### Biaxial strain in the (111) plane and the volume per atom of ZnO (zinc blende)

This section determines the biaxial strain in the (111) plane at which the volume per atom of ZnO (zinc blende) reaches 12.249 Å³, within 0.020 Å³, using Tersoff calculations in LAMMPS. Runs can be carried out at 0, +1.5, +3 and +4.5 %, and at no other setting.

A first calculation at 0 % yields 11.792 Å³. It is known that stretching a crystal usually gives it more volume. As the result so far is too low, the search moves to +1.5 %, where the value is 11.973 Å³. The last step moved in the right direction but not far enough, so the next run is made at +3 %. It gives 12.154 Å³. Because the previous step fell short, the setting is advanced to +4.5 %. The result is 12.247 Å³. The result therefore matches the target of 12.249 Å³ within the tolerance, and no further runs are needed.